A wanted formation energy for ZnHg2Te3 (Imm2) by adjusting the share of Te replaced by S

The question is which share of Te replaced by S gives ZnHg2Te3 (Imm2) a formation energy of -0.3051 eV/atom, with a tolerance of 0.0050 eV/atom. PBE calculations in the unnamed code settle it. The choice is limited to 0, 33.3, 66.7 and 100 %, since calculations are possible at these settings and at no others.

At 100 %, the first calculation gives -0.3605 eV/atom. The opening run, at the extreme setting, gave a value below the target. That leaves settings on a single side, and 33.3 % came next, with a result of -0.2747 eV/atom.

A linear estimate puts the target at roughly 57 %, so the next run is at 66.7 %, the closest setting. It gives -0.3048 eV/atom. This is within the tolerance. The search is complete after three runs.